The question is at which pressure the volume per atom of Bi3Sb2Te5 (R-3m) comes to 29.243 Å³, within 0.200 Å³. It was answered by calculations with PBEsol using VASP. Calculations can be performed only at the following settings: 0, 1.5, 3, 4.5 and 6 GPa.

The search was begun at 0 GPa, where 31.058 Å³ was obtained. The result up to this point was too high. This, together with the fact that pressure lowers the volume per atom, led to 3 GPa being calculated next, and 29.365 Å³ was obtained. The value agrees with the target of 29.243 Å³ within the tolerance, and the search was therefore stopped after two runs.